### Finding the biaxial strain in the (11-20) plane that gives SiC (P6_3mc) a desired volume per atom

At which biaxial strain in the (11-20) plane does the volume per atom of SiC (P6_3mc) come to 10.51 Å³, within a tolerance of 0.03 Å³? To answer this, a series of PBEsol calculations was run in the unnamed code. Calculations are available only at 0, +1, +2 and +3 %, so the answer can be given only in terms of these settings.

The first run, at 0 %, gives 10.33 Å³.

The value obtained so far is too low, and since stretching a crystal usually gives it more volume, the next run was placed at +1 %, which gave 10.51 Å³. With this value inside the tolerance, the search is complete, having taken two runs in total.